## Finding the share of P replaced by As that gives InP (zinc blende) a chosen lattice parameter a

Which share of P replaced by As gives InP (zinc blende) a lattice parameter a of 6.1342 Å, within 0.0100 Å? To find out, we calculate the lattice parameter a with PBE in VASP at several settings. We can carry out runs at 0, 25, 50, 75 and 100 % and at no other settings.

At 0 %, the starting point, the result is 5.9586 Å.

Starting at an end of the range gave a value that was too low. That leaves a single direction to search in, and the next choice is 25 %. It yields 6.0143 Å.

By a straight-line estimate from the two latest runs, we need about 79 %. The closest setting is 75 %, which gives 6.1327 Å.

This is within the tolerance, and the search ends here after three runs.